The aim is to find, among 10 crystals of space group I-42d, one with a transverse speed of sound of 1.82 km/s, give or take 0.07 km/s. Candidates are calculated one by one with SevenNet-0 in SevenNet 0.13.0.

The table below shows each candidate's volume per atom, as found in earlier calculations.

| candidate | volume per atom (Å³) |
|---|---|
| MgSiN2 | 10.808 |
| Al2GeSe | 23.801 |
| ZnGeAs2 | 23.545 |
| CdGeAs2 | 26.414 |
| MgGeAs2 | 25.529 |
| MgSiP2 | 21.201 |
| CdGeP2 | 23.194 |
| MgSiAs2 | 24.135 |
| CdSiAs2 | 25.026 |
| Ga2GeSe | 24.581 |

The choice is guided by a trend seen earlier for crystals of space group I-42d: those with a larger volume per atom tend to have a lower transverse speed of sound. We start with MgSiN2. Its transverse speed of sound comes out at 5.31 km/s. The result is above the target. Moving to a larger volume per atom, we try Ga2GeSe (24.581 Å³), which gives 1.55 km/s. Joining the last two results with a straight line suggests a volume per atom near 23.592 Å³. Among those left, ZnGeAs2 is nearest with 23.545 Å³. It comes out at 1.84 km/s. That is a match, which ends the search after three runs.